We want to find the strain along a shortest lattice vector under uniaxial stress at which the ionisation energy of ZrHf2Se2S4 (single layer) comes to 6.115 eV, to within 0.006 eV, using PBE calculations in GPAW with local orbitals. The crystal structures were relaxed beforehand with r2SCAN, a different method from the one used for these values. Only the settings 0, +0.8, +1.6 and +3.2 % are available for runs.

At 0 %, the starting point, the result is 5.989 eV.

The first run already used the setting at the end of the range, and its value came out too low. Only settings on one side remain, so the next run used +1.6 %, which gave 6.099 eV.

The change went the right way but fell short. Moving on to +3.2 % gives 6.113 eV.

This result is inside the tolerance, so the search is complete.